## The share of Ti replaced by In that gives TiN (rock salt) a chosen volume per atom

The target is a volume per atom of 9.8 Å³ for TiN (rock salt), within 0.2 Å³. The setting to vary is share of Ti replaced by In. Each run uses LDA in GPAW 26.7.0. The settings at which a calculation may be performed are restricted to 0, 25, 50, 75 and 100 %.

The search begins at 100 %. There the value is 12.1 Å³.
The first run used a setting at one end of the range. Its result was too high. Only settings on one side remain. The next run uses 50 %. It gives 10.8 Å³.
A straight line through the last two runs reaches the target at about 12 %. The nearest available setting is 0 %. It gives 9.1 Å³.
Draw a straight line through the last two results. It meets the target near 21 %. The closest setting is 25 %, which gives 9.9 Å³.
This result is within the tolerance. In total the search used four runs.